# The pressure at which CdPbTe2 (P-6m2) reaches a given volume per atom

We look for the pressure that brings the volume per atom of CdPbTe2 (P-6m2) to 35.3 Å³. A deviation of 0.7 Å³ is allowed. The method is rev-vdW-DF2, in VASP. The choice of setting is limited to 0, 1.5, 3 and 4.5 GPa.

At 0 GPa, the first run gives 41.7 Å³.

The result is too high. Recall that pressure lowers the volume per atom. We therefore try 1.5 GPa and get 38.9 Å³.

The last two runs give a straight line. It reaches the target at about 3.4 GPa. We run at 3 GPa, the nearest setting, and get 36.9 Å³.

From the last two runs, a straight line puts the target at about 4.2 GPa. The nearest setting is 4.5 GPa. There we get 33.3 Å³.

The results for 3 GPa and 4.5 GPa bracket 35.3 Å³. Both miss the tolerance. We report 3 GPa as the closest, with 36.9 Å³. A straight line through the two results gives about 3.7 GPa for the target.